## Selecting one of the crystals that contain silver by degree of spin polarisation near the Fermi level

This section records a search among 11 crystals that contain silver for one with a degree of spin polarisation near the Fermi level of 99.29 %, within 3.00 %. Each candidate was calculated in turn with LAK in VASP 6.6.1. The structures used here were relaxed beforehand with PBEsol.

For all candidates, the mean atomic mass was known beforehand. It is listed here.

```
candidate,structure,mean atomic mass (u)
CoAg,WC type,83
Co3NiCu3Ag,P-6m2,67
AlCo2Ag,Heusler,63
TbGaAg2,Heusler,111
AgRu,Cmmm,104
CrAgTe2,R3m,104
Ca2CoAg,P4/mmm,62
CoAg,Cmmm,83
BaIn2CoAg,I4mm,107
MnCoAg2O4,I-4m2,49
K2MnAgF6,Fm-3m,35
```

I relied on a trend seen in earlier results for crystals that contain silver: where the mean atomic mass is higher, the degree of spin polarisation near the Fermi level mostly falls.

A first run for CoAg (Cmmm) gives 48.98 %. The result lies below the target, so the next candidate was K2MnAgF6, with a lower mean atomic mass of 35 u. Its result is 100.00 %. So this is the crystal that the search was meant to find, reached after two runs.